### On the biaxial strain in the (001) plane required for a chosen volume per atom in MgTaNbO6 (P4_2nm)

The task is to determine the biaxial strain in the (001) plane that brings the volume per atom of MgTaNbO6 (P4_2nm) to 11.60 Å³ ± 0.02 Å³, by calculations with PBEsol in VASP. Runs can be performed at 0, +0.75, +1.5 and +2.25 % and at no other settings.

Starting at 0 %, the calculation returns 11.37 Å³. The current result is too low, and stretching a crystal usually gives it more volume. This points to +0.75 % as the next setting. The run there gives 11.49 Å³. A straight line through the last two runs reaches the target at about +1.44 %. The nearest available setting is +1.5 %, which gives 11.61 Å³. This meets the tolerance. The search is complete.

Below, the same runs appear in tabular form, earliest first.

```
strain (%)  volume per atom (Å³)
0                          11.37
0.75                       11.49
1.5                        11.61
```